Solving for share of Ge replaced by Si at a prescribed volume per atom of TiCo6Ge6 (P6/mmm)

We seek the share of Ge replaced by Si that brings the volume per atom of TiCo6Ge6 (P6/mmm) to 11.344 Å³, within 0.050 Å³, using PBEsol calculations in Quantum ESPRESSO 7.5. The admissible settings are 0, 33.3, 50, 83.3 and 100 %, and no others.

Starting at 33.3 %: 12.093 Å³. The result exceeds the target. To find the direction, a second run is made at 50 %, giving 11.922 Å³. Right direction, too short. Next run at 83.3 %: 11.568 Å³. Continuing in the same direction, to 100 %: 11.377 Å³. This is within the tolerance, and the search ends.